This entry records the search for a crystal, among 11 films with (010) faces that contain oxygen, with an ionisation energy of 7.580 eV, within 0.100 eV. The ionisation energy is calculated with PBEsol in GPAW, one candidate at a time. Relaxation of the crystal structures had been carried out beforehand with r2SCAN.

Previous calculations give the following values of the band gap for the candidates.

```
candidate       crystal structure    film  band gap (eV)
ZnWO4(010)                   P2/c  11.4 Å            2.8
Na3BiO4(010)                 P2/c  13.4 Å            1.0
TiSiO4(010)                  Cmmm   9.4 Å            0.5
HfTiO4(010)              P2_12_12   7.6 Å            2.5
NaMoO3F(010)               P2_1/m   7.4 Å            3.0
Si2N2O(010)                Cmc2_1   5.5 Å            2.9
SiGeO4(010)                    Pc   7.1 Å            3.3
PbSO3(010)                 P2_1/m   8.0 Å            2.3
Ta2O5(010)                   Cmmm  13.1 Å            0.7
ZrHfTi2O8(010)               Imm2  10.1 Å            1.8
TiO2(010)                    Pbca   4.6 Å            3.2
```

Earlier results for films with (010) faces that contain oxygen show that those with a larger band gap mostly have a higher ionisation energy. This trend guides the choice of the next candidate.

1. Calculated first, Ta2O5(010) gives an ionisation energy of 5.662 eV.
2. Too low. The search turns to PbSO3(010), whose band gap of 2.3 eV is larger, and finds 5.629 eV.
3. For PbSO3(010) the value moved in the wrong direction. This indicates that the band gap does not fully determine the result, and the search goes on. With the value too low, SiGeO4(010) is chosen next for its larger band gap of 3.3 eV. The calculation returns 7.613 eV.

The deviation from the target is within the tolerance, which identifies this crystal as the one sought.